## Choice of biaxial strain in the (001) plane for a target mean nearest-neighbour distance in Zn2TeSe (P-4m2)

The task in this entry is to find the biaxial strain in the (001) plane at which the mean nearest-neighbour distance of Zn2TeSe (P-4m2) comes to 2.486 Å, with a tolerance of 0.001 Å. I use PBEsol in Quantum ESPRESSO. I can only run calculations at the following settings: -3.6, -2.4, -1.2 and 0 %.

A first calculation at 0 % yields 2.505 Å. So far the result is too high. It is known that stretching a crystal usually moves its atoms apart. This points me to -2.4 %, and that run gives 2.486 Å. With this value inside the tolerance, the search is complete after two runs.